## Finding the pressure that gives AlB2N3 (Cmcm) a chosen minimum direct gap

Let me now determine at which pressure the minimum direct gap of AlB2N3 (Cmcm) equals 2.715 eV to within 0.020 eV. I calculate it with rVV10, running Quantum ESPRESSO. I should add that the structures themselves were relaxed earlier with rev-vdW-DF2, not with the method used for these values. For this question I work with the settings 0, 2, 4 and 8 GPa only, because those are the ones at which a run can be done.

To start, I take 0 GPa and get 2.599 eV. My first run used a setting at one end of the range, and the value came out too low. That leaves settings on one side only, so I try 2 GPa next, which gives 2.718 eV. The result lies within the tolerance of the target, so I am done after two runs.